## Locating the biaxial strain in the (111) plane at which C (diamond) reached the desired band gap

In this section, the biaxial strain in the (111) plane was sought at which the band gap of C (diamond) reached 6.732 eV to within 0.005 eV. The runs were made with PBE0-1/3 in VASP. Before these calculations, the structures had been relaxed with a different method, r2SCAN. No settings other than -2.4, -1.2, 0, +1.2 and +2.4 % could be used for the runs.

The search began at 0 %, where the value came out at 6.674 eV. As the result lay below the target and the direction was not yet known, a second run was made at +2.4 %. This gave 6.515 eV. A linear estimate from the last two runs placed the target near −0.9 %. The run was made at the nearest available setting, −1.2 %, and gave 6.718 eV. The last step had gone the right way but not far enough, so the next run went further, to −2.4 %, and gave 6.731 eV. This lay within the tolerance of the target, and the search ended there after four runs.